The task was to find the biaxial strain in the (010) plane that brought the density of SiSn (Pmma) to 4.617 g/cm³, within 0.006 g/cm³. Each run was a MACE-MPA-0 calculation done in MACE. We could only run calculations at -3, -2, -1 and 0 %, so we limited the search to these settings.

As a starting point we chose 0 %. The result was 4.505 g/cm³. At this point the value was too low. We knew that stretching a crystal usually lowers its density, so we chose -2 % as the next setting, on the side that this pointed to. It gave 4.579 g/cm³. The last two runs defined a straight line, which met the target at about -3.0 %. We chose -3 % as the nearest setting, and it gave 4.618 g/cm³. That result fell within the tolerance of the target, and we ended the search after three runs.